Among 10 crystals of space group Cm, a crystal is sought whose minimum direct gap equals 1.60 eV, within 0.09 eV. Each candidate is calculated in turn with LDA in CP2K.

The following table lists the formation energy of each candidate, known from earlier calculations.

| candidate | formation energy (eV/atom) |
|---|---|
| AlGa2In3Se3S3 | −0.608 |
| ScAl2InO6 | −2.980 |
| Al2GaInP4 | −0.460 |
| YScGa2N4 | −1.228 |
| AlIn3N4 | −0.535 |
| Sn2SeS3 | −0.446 |
| Mo3Se2S4 | −0.961 |
| Mg2SeS | −1.302 |
| Cd4Te3S | −0.413 |
| Al3GaO6 | −3.041 |

Guided by earlier results for crystals of space group Cm, in which a higher formation energy mostly came with a smaller minimum direct gap, the search picks its candidates accordingly.

The search starts with Mg2SeS, whose minimum direct gap is found to be 2.57 eV. This is too high, so a crystal with a higher formation energy comes next: Al2GaInP4, whose formation energy is −0.460 eV/atom. It gives 1.66 eV. The result matches the target of 1.60 eV within the tolerance, so this is the crystal that was looked for.